# Finding the biaxial strain in the (0001) plane that gives Pb6SeS5 (P-3m1) a target density

For Pb6SeS5 (P-3m1), the biaxial strain in the (0001) plane is varied until the density comes to 7.631 g/cm³ within 0.020 g/cm³. Runs use Quantum ESPRESSO with PBE. Runs are possible only at -2.4, -1.2, 0, +1.2 and +2.4 %.

Run 1 at +1.2 %: 7.366 g/cm³. So far the value is too low. Given that stretching a crystal usually lowers its density, 0 % is run next and produces 7.453 g/cm³.

From a straight line through the last two results, the target lies near -2.5 %. At -2.4 %, the closest available setting, the result is 7.643 g/cm³. This is within the tolerance, so the search ends.